# Search over biaxial strain in the (11-20) plane for a prescribed in-plane stress of GaInSb2 (R3m)

The question addressed here is which biaxial strain in the (11-20) plane gives GaInSb2 (R3m) an in-plane stress of -1.816 GPa, with a tolerance of 0.200 GPa. The answer is obtained from PBEsol calculations in the unnamed code. Calculations are available only at the following settings: -2, -1, +1 and +2 %.

At -1 %, the starting point, the calculation returns -0.937 GPa. The present value is too high. As more stretching needs more tensile stress, the appropriate next setting is -2 %. The calculation at this setting gives -1.896 GPa. This result is within the tolerance, and the search ends after two runs.